For LiO (P6_3/mmc), we searched for the biaxial strain in the (11-20) plane yielding a volume per atom of 7.622 Å³ within 0.040 Å³, with each run calculated at the PBEsol level in Quantum ESPRESSO. Runs can be carried out only at -3, -1.5, 0, +1.5 and +3 %, with no intermediate settings.

A first calculation at 0 % gives a value of 7.996 Å³. It is known that stretching a crystal usually gives it more volume. As the value reached so far is too high, the search moves to the side this points to, where -1.5 % gives 7.808 Å³.

A straight line through the last two runs reaches the target at about -3.0 %. The nearest available setting is -3 %, which gives 7.624 Å³. This value is within the tolerance, so the search ends after three runs.